Question: at which share of Al replaced by B does the Debye temperature of AlN (wurtzite) reach 1354.71 K, within 50.00 K? Calculations with PBEsol in Quantum ESPRESSO are used to answer it. Only the following settings can be checked: 0, 50, 75 and 100 %.

At 50 %, the starting point, the result is 1150.02 K. Too low. With only one point the direction is unclear, so 75 % was tried next, giving 1380.91 K. The result meets the target (1354.71 K) within tolerance. Search complete. For reference, interpolation gives about 72.2 % as the setting for exactly 1354.71 K.